**Crystals with the Heusler structure selected by Fermi velocity**

Among 10 crystals with the Heusler structure, one with a Fermi velocity of 2.741 ×10⁵ m/s within 0.200 ×10⁵ m/s is sought. Candidates are calculated one after another using LDA in Quantum ESPRESSO 7.5. The geometries used here come from an earlier relaxation with PBEsol. For each candidate, the mean atomic mass is available in advance:

```
candidate  mean atomic mass (u)
GaFe2Au                    94.6
MgNi2Sb                    65.9
InNi2Sb                    88.5
TiNi2Au                    90.6
Al2CoIr                    76.3
Mn2ReSi                    81.0
MnAlCo2                    49.9
GaFe2Co                    60.1
Au2PtSn                   176.9
MnAlPt2                   118.0
```

Earlier calculations on crystals with the Heusler structure indicate that mean atomic mass and Fermi velocity mostly rise together: a higher mean atomic mass usually accompanies a higher Fermi velocity. The candidates are chosen accordingly.

Calculated first, TiNi2Au has a Fermi velocity of 3.119 ×10⁵ m/s.

As the result exceeds the target, the next candidate has a lower mean atomic mass. This is Mn2ReSi, at 81.0 u, which gives 2.683 ×10⁵ m/s.

This crystal is therefore the one sought, and the search ends.